Which of 10 crystals of space group I4mm has a mean nearest-neighbour distance of 2.90 Å within 0.03 Å? Candidates calculated in turn with PBEsol using VASP.

Table of candidates with mean atomic mass, known in advance:

| candidate | mean atomic mass (u) |
|---|---|
| CaCr2AsP | 50 |
| Sc4GaIn2N7 | 41 |
| CaLaAlO4 | 39 |
| AlNiPt | 94 |
| Nb2WCN2 | 68 |
| Sn4PbTe3S2 | 113 |
| BaCuPbO4 | 67 |
| Sr4BiSb4P3 | 95 |
| K4Li4Te3S | 50 |
| TaNbSe5 | 96 |

Guide for the search: in earlier results for crystals of space group I4mm, mean nearest-neighbour distance mostly rises with mean atomic mass, a higher mean atomic mass going with a larger mean nearest-neighbour distance.

Start with Sc4GaIn2N7: 2.18 Å.

To bring the result up, TaNbSe5 is calculated next, with a higher mean atomic mass of 96 u. It gives 2.43 Å.

Below target, so higher mean atomic mass next: Sn4PbTe3S2, mean atomic mass 113 u, gives 2.89 Å.

This is the crystal sought. Search closed.